Runs with MACE-MPA-0 in MACE were used to locate the biaxial strain in the (0001) plane at which the in-plane stress of Y2GaInO6 (P-6m2) equals 2.4 GPa to within 0.3 GPa. We can run the calculations at -2, -1, +1 and +2 % and at no other setting.

A first calculation at +2 % returns 3.3 GPa. So far the value is too high. The next setting follows from the fact that more stretching needs more tensile stress, which points to +1 %. Its result is 1.8 GPa. There is no setting between +1 % and +2 %, and the target of 2.4 GPa sits between their results without either being within the tolerance. The closest is +1 %, giving 1.8 GPa. A linear estimate for the target is about +1.4 %.